**Search over biaxial strain in the (001) plane for a prescribed maximum zone-centre phonon frequency without LO shift of SrF2 (fluorite)**

To identify the biaxial strain in the (001) plane giving a maximum zone-centre phonon frequency without LO shift of 298.71 cm⁻¹ (tolerance 1.00 cm⁻¹) for SrF2 (fluorite), we performed PBEsol calculations in VASP at several settings. Runs are available at -2.25, -1.5, -0.75 and 0 % and at no other settings.

Starting at 0 %, we obtain 284.16 cm⁻¹.

An undershoot at the very first run, which used the outermost setting, leaves a single direction open. Moving one step in that direction, to -0.75 %, gives 291.82 cm⁻¹.

The last two values, joined by a straight line, point to about -1.42 %. Since -1.5 % is the closest available setting, it was used next and gives 299.26 cm⁻¹.

With the target of 298.71 cm⁻¹ now matched within the tolerance, the search ends after three runs.